### A worked example: pressure and the maximum zone-centre phonon frequency without LO shift of AlIn2SbAs2 (P3m1)

For AlIn2SbAs2 (P3m1), we look for the pressure that gives a maximum zone-centre phonon frequency without LO shift of 329.88 cm⁻¹ (within 0.90 cm⁻¹). Calculations with r2SCAN in VASP will tell us. The answer must come from the settings we can actually run. Those are 0, 1, 2 and 3 GPa, and only those.

First try: 1 GPa. This gives 323.46 cm⁻¹.

Too low. We need a second point to see which way the value moves. At 2 GPa it is 329.39 cm⁻¹.

The result lies within the tolerance. The search is over after two runs.